Which of 9 crystals that contain platinum has a density of 10.795 g/cm³, to within 0.400 g/cm³? Each candidate is calculated in turn with PBEsol in VASP 6.6.1. The mean atomic mass of each candidate is already known and is listed below.

```
candidate,mean atomic mass (u)
Al3CoNiPt (P4mm),65.61
ZrPt7Si8 (Pm),105.09
Al2CuPt (P4mm),78.15
Al4CoNiPt2 (Pm),76.96
CuPtIr (P3m1),150.28
TaPt3 (Cu3Au type),191.55
FeCoNiPt (P4/mmm),92.14
CoCu3Pt2 (P3m1),106.62
MnPtSb (P-43m),123.93
```

Earlier results for crystals that contain platinum show that those with a higher mean atomic mass mostly have a higher density, which guides the choice of candidate. The search starts with Al3CoNiPt, which gives 8.764 g/cm³. This is too low, so a crystal with a higher mean atomic mass is tried next: FeCoNiPt, whose mean atomic mass is 92.14 u. It gives 12.785 g/cm³. On a linear estimate, the target corresponds to a mean atomic mass near 79.01 u. Among the remaining crystals Al2CuPt is closest, at 78.15 u, and its result is 9.121 g/cm³. The search ended without a match. Going by the results so far and the rule that guided the search, the wanted crystal should have a mean atomic mass between 78.15 u and 92.14 u, but none of the untried candidates falls within that range. The closest result was that of Al2CuPt, at 9.121 g/cm³.